The lattice parameter c of MgBe2N2 (P-3m1) depends on the pressure. Which pressure gives 5.024 Å, within 0.002 Å? PET-MAD-S 1.6 calculations in UPET are used to find out. Runs are available only at 0, 1.5, 3 and 4.5 GPa.

First run: 0 GPa, giving 5.066 Å.
The value is too high, and pressure usually shortens the lattice parameters. So 1.5 GPa comes next. It gives 5.051 Å.
A linear estimate from the last two runs puts the target at about 4.2 GPa. The next run is at 4.5 GPa, the nearest setting. Result: 5.024 Å.
This meets the target of 5.024 Å. No further runs.